The density of states near the Fermi level of SiSn (Cm) is to be brought to 0.153 states/eV per atom, within 0.008 states/eV per atom. The required share of Sn replaced by Ga is found by runs with BLYP, done in VASP. A separate method, r2SCAN, was used earlier to relax the structures. Runs are possible only at 0, 6.25, 12.5 and 25 %.

The first run is made at 25 %. It gives 0.242 states/eV per atom. Too high a value was returned by the first run. That run had been made at an extreme setting. For this reason the remaining candidates all lie on one side, and 6.25 % is taken next. The result is 0.124 states/eV per atom.

A straight line through the last two results points to about 10.9 %. The closest available setting, 12.5 %, gives 0.158 states/eV per atom. With this, the tolerance is met after three runs. No further runs are made.